I now ask what share of Y replaced by Hf brings the lattice parameter a of YB2 (P6/mmm) to 3.1387 Å, allowing a tolerance of 0.0080 Å. To find out, I carried out a series of rev-vdW-DF2 calculations in VASP. The available data are limited to the settings 0, 33.3, 66.7 and 100 %.

The first run, at 66.7 %, gives 3.1847 Å. This is too high. Since one run does not tell me in which direction to move, I made a second run at 33.3 %, which gives 3.2350 Å. A linear estimate from the last two results places the target near 97 %. I therefore ran at 100 %, the closest setting available, which gives 3.1335 Å. This lies within the tolerance of the target, so I end the search here, after three runs.